This search asks which biaxial strain in the (001) plane gives Sc3InN4 (Cmmm) an in-plane stress of 9.179 GPa, with a tolerance of 1.000 GPa. The answer comes from a series of calculations with PBE in VASP. Only -2.4, -1.2, +1.2 and +2.4 % are available as settings for the runs, and any answer must be chosen from among them.

At −2.4 %, the starting point of the search, the result is −10.948 GPa.

Because the current value is too low, we need to push it the other way. Here a basic physical fact helps: more stretching needs more tensile stress. Following it, we choose +1.2 % and obtain 4.843 GPa.

A straight line through the last two runs reaches the target at about +2.2 %. The nearest setting available is +2.4 %, and it gives 9.289 GPa.

This is close enough to 9.179 GPa to count as a match, so no further runs are needed. In total we made three runs.